### Choosing the strain along [001] under uniaxial stress that gives GaAs (zinc blende) a target phonon-limited hole mobility at 300 K

The aim is to find the strain along [001] under uniaxial stress at which the phonon-limited hole mobility at 300 K of GaAs (zinc blende) reaches 781 cm²/(V s) within 30 cm²/(V s). Each run uses r2SCAN in VASP. The mobility also draws on other calculations: HSE06 bands from VASP, and GGA electron–phonon couplings from Quantum ESPRESSO. Only the settings 0, +1.5, +3 and +4.5 % are available for calculation.

The search starts at +4.5 %, which gives 926 cm²/(V s). A value that is too high at the end of the range leaves only one direction open. This was the case for the first run. The next run used +1.5 %. The calculation gave 547 cm²/(V s).

A straight line through the last two runs reaches the target at about +3.4 %. The nearest available setting is +3 %, which gives 770 cm²/(V s). This is within the tolerance. The search is complete.